We want to find the strain along [001] under uniaxial stress at which Ba2ZrNbO6 (P4/mmm) has a density of 6.25 g/cm³, give or take 0.01 g/cm³. To do so, we run calculations with revPBE in SIESTA. The calculations can only be carried out at a fixed set of settings, namely -4.5, -3, -1.5 and 0 %.

At −3 %, the starting point, the result is 6.29 g/cm³.

With the current result too high, physics offers a clear hint: stretching a crystal usually lowers its density. Following that hint, the search moves to −1.5 %, which gives 6.25 g/cm³. With this, the target of 6.25 g/cm³ is met within the tolerance, and no further runs are needed.